### Search over biaxial strain in the (11-20) plane for a target in-plane stress in SiGe (wurtzite)

Task: find the biaxial strain in the (11-20) plane at which the in-plane stress of SiGe (wurtzite) reaches -5.163 GPa, within 0.500 GPa. Calculations use LAK in VASP 6.6.1. The available settings are limited to -2.4, -1.2, +1.2 and +2.4 %, and no runs are possible in between.

The initial calculation is made at -1.2 % and returns -2.509 GPa.

Status: the value is too high. It is known that more stretching needs more tensile stress. Setting -2.4 % lies on the side this indicates, and its result is -5.133 GPa.

The search ends here, since the result is close enough to the target. Total: two runs.